The question here is which of 13 crystals of three elements has an effective hole mass of 0.54 mₑ to within 0.04 mₑ. We calculate the effective hole mass candidate by candidate with LDA, using VASP. All structures were taken from an earlier relaxation with PBE+D3(BJ). Each candidate's band gap is already available from earlier calculations, and we list these values here.

```
candidate	structure	band gap (eV)
Sb2Br3Cl3	Pm	2.79
HfSn4S10	C2/m	0.61
Hf3Se2S4	Cm	0.49
Sn4Se3S5	Pm	0.65
W3MoS8	Imm2	0.79
MoTeSe	Pm	0.68
HfPtS4	P2/m	0.56
Si2SeS3	Cm	2.13
Mo4Te3Se5	Pm	0.55
W3MoS8	Pmm2	0.75
MoTeSe	R3m	0.53
WMoO4	P-6m2	0.43
SnSeS	Cm	0.60
```

Earlier work on crystals of three elements shows that their band gap and effective hole mass mostly rise together: a larger band gap tends to mean a larger effective hole mass. This informs our choice.

We begin with W3MoS8 (Pmm2), whose effective hole mass comes out at 0.66 mₑ. The result exceeds the target, which points to a smaller band gap. We therefore take HfPtS4 (0.56 eV) and obtain 0.56 mₑ. This is within the tolerance of the target value, so this crystal is the one we were looking for, found after two runs.